Y2Ti2S2O5 (I4/mmm): the pressure needed for a wanted density

The aim is to find the pressure at which Y2Ti2S2O5 (I4/mmm) has a density of 4.437 g/cm³, to within 0.020 g/cm³. I use PBEsol in CP2K 2026.2. Available settings: 0, 4, 8 and 12 GPa. Calculations at other settings are not possible.

I start at 0 GPa and obtain 4.321 g/cm³. Result so far: too low. It is known that pressure raises the density, which points to 8 GPa. That run gives 4.534 g/cm³. Fitting a straight line to the last two runs, I expect the target near 4.4 GPa. The run at 4 GPa, the nearest option, gives 4.433 g/cm³. This result lies within the tolerance of the target, and I stop after three runs.

The table below lists every run described above, in the order I made them.

```json
[
  {"pressure (GPa)": 0, "density (g/cm³)": 4.321},
  {"pressure (GPa)": 8, "density (g/cm³)": 4.534},
  {"pressure (GPa)": 4, "density (g/cm³)": 4.433}
]
```